PBE calculations in GPAW, one candidate at a time, seek a density of states near the Fermi level of 0.7 states/eV per atom (within 0.1 states/eV per atom) among 8 films that contain niobium.

Values of mean nearest-neighbour distance for the candidates, taken from earlier calculations:

```
candidate       crystal structure                     film  mean nearest-neighbour distance (Å)
TaNb2N3(10-10)                  –   8 Å, Ta at the surface                               2.1491
TiTaNbC3(010)                Imm2                    8.9 Å                               2.1316
Ta3NbC4(110)               P4/mmm                    9.0 Å                               2.1413
NbMn(010)                    Cmmm                    6.8 Å                               2.5851
NbVP2(010)                   Imm2                    9.9 Å                               2.4206
Hf2Nb(11-20)                    –  10 Å, Nb at the surface                               2.8815
ZrNbC2(11-20)                R-3m                    6.5 Å                               2.1161
Nb4N5(001)                   I4/m                    4.3 Å                               2.0929
```

Earlier results for films that contain niobium show that a larger mean nearest-neighbour distance mostly goes with a higher density of states near the Fermi level. This guides the choice among the candidates.

Starting with Nb4N5(001) gives 0.2 states/eV per atom. Since the value is too low, the search moves to a larger mean nearest-neighbour distance: NbMn(010) (2.5851 Å), giving 1.0 states/eV per atom. By a straight line through the last two results, the target lies at a mean nearest-neighbour distance of about 2.4005 Å. NbVP2(010) (2.4206 Å) is nearest and yields 0.7 states/eV per atom. NbVP2(010) meets the target of 0.7 states/eV per atom with 0.7 states/eV per atom, after three runs.